For Y2Si2O7 (C2/m), runs with r2SCAN in the unnamed plane-wave code search for the share of Y replaced by Sc that brings the lattice parameter b to 8.842 Å, within 0.007 Å. At settings other than 0, 10, 16.67 and 25 %, no runs can be done.

A first calculation at 0 % returns 8.991 Å.
With the first run at a limit of the range and its value too high, the remaining choices all lie on one side. The run at 10 % yields 8.933 Å.
By a linear estimate, the target lies at about 25.7 %. Running at the nearest setting, 25 %, yields 8.843 Å.
The target of 8.842 Å is met within the tolerance, and the search is complete after three runs.